### Choosing the biaxial strain in the (010) plane that gives BaZrS3 (Pnma) a target mean nearest-neighbour distance

Using Quantum ESPRESSO and PBE, we search for the biaxial strain in the (010) plane at which BaZrS3 (Pnma) reaches a mean nearest-neighbour distance of 2.671 Å within 0.003 Å. Calculations are available only at the following settings: -4.5, -3, -1.5 and 0 %.

The first run, at 0 %, gives 2.677 Å. Recall that stretching a crystal usually moves its atoms apart. The value so far being too high, the next run takes -3 %, and the result is 2.647 Å.

With the target between the values for -3 % and 0 %, we choose -1.5 % in between and find 2.662 Å. No setting meets the target of 2.671 Å. Its value falls between the results for -1.5 % and 0 %, which are neighbours, but both miss it. Of the two, 0 % comes closest at 2.677 Å, and linear interpolation places the target at about -0.6 %.